We want the lattice parameter c of MgGeN2 (P3m1) to be 5.3563 Å, within 0.0050 Å, and vary the pressure to get there. The calculations use PBEsol in GPAW. The available settings are 0, 2, 4, 6 and 8 GPa. Runs at other values are not possible.

At 0 GPa the result is 5.3826 Å.

The value so far is too high. Since pressure usually shortens the lattice parameters, the next setting should lie on the side that corrects this, so the next run uses 2 GPa. It gives 5.3573 Å.

Since this lies within the tolerance, the setting is accepted and the search ends.